## Finding a crystal with a chosen work function among films that contain lanthanum

Which of 8 films that contain lanthanum has a work function of 3.68 eV, within 0.08 eV? To find out, the work function was calculated for one candidate after another with PBE in GPAW.

Earlier calculations give the mean nearest-neighbour distance for every candidate, as shown in the following table.

| candidate | crystal structure | film | mean nearest-neighbour distance (Å) |
|---|---|---|---|
| Sr2LaTaAs4(100) | C2/m | 7.1 Å | 2.8005 |
| LaRuSi3(100) | I4mm | 8.5 Å | 2.5258 |
| LaCo2Ge2(101) | I4/mmm | 11.4 Å | 2.4278 |
| NaLaGa8(010) | C2/m | 4.4 Å | 2.7517 |
| LaNiC2(010) | – | 9 Å, C at the surface | 1.8340 |
| LaYAlGe2Sn(100) | – | 10 Å, La at the surface | 2.8975 |
| LaIr2As2(110) | P4/nmm | 8.7 Å | 2.5918 |
| LaB12(001) | Fm-3m | 11.4 Å | 1.7914 |

Earlier results for films that contain lanthanum show that those with a larger mean nearest-neighbour distance mostly have a smaller work function, and this was used to guide the choice of candidates.

The search started with Sr2LaTaAs4(100), giving a work function of 2.03 eV. As this is too low, a crystal with a smaller mean nearest-neighbour distance was needed, and LaNiC2(010), at 1.8340 Å, gives 3.37 eV. The value is below the target, so the next candidate has a smaller mean nearest-neighbour distance. This is LaB12(001) (1.7914 Å), which gives 4.77 eV. The closest result obtained was 3.37 eV, for LaNiC2(010). According to the trend in the results and the guiding rule, a mean nearest-neighbour distance between 1.7914 Å and 1.8340 Å would be needed, but no candidate left to try had a value in that range, and so the search was brought to an end at this point.